## The mean nearest-neighbour distance across crystals of space group Pm-3m and the choice of a candidate

In this protocol the mean nearest-neighbour distance of 12 crystals of space group Pm-3m is calculated one crystal after the other with PET-MAD-S 1.6 in UPET 0.3.1 until one of them reaches 2.10 Å within 0.04 Å.

The candidates are listed below together with their mean atomic mass, which is known beforehand.

| candidate | mean atomic mass (u) |
|---|---|
| Sn4Te3Se | 117.08 |
| Ti3AlC | 36.52 |
| Ti4CN3 | 30.69 |
| Y3TlP4 | 74.37 |
| Ca4S3O | 34.06 |
| Sc3HfN4 | 46.17 |
| CdPb3S4 | 107.78 |
| Ca3SbN | 51.20 |
| BaSr3S4 | 66.05 |
| ScAl3N4 | 22.74 |
| HfTa3C4 | 96.17 |
| Li8Te3O | 37.86 |

Among crystals of space group Pm-3m, a higher mean atomic mass has in earlier results mostly gone together with a larger mean nearest-neighbour distance. The search uses this to decide which candidate to try.

The first candidate is Ti3AlC, for which the mean nearest-neighbour distance comes out as 2.26 Å.

Because the last result is too high, we move to Ti4CN3, whose mean atomic mass of 30.69 u is lower. The calculation yields 2.13 Å.

The crystal therefore matches the target within the tolerance and is the one the search was looking for.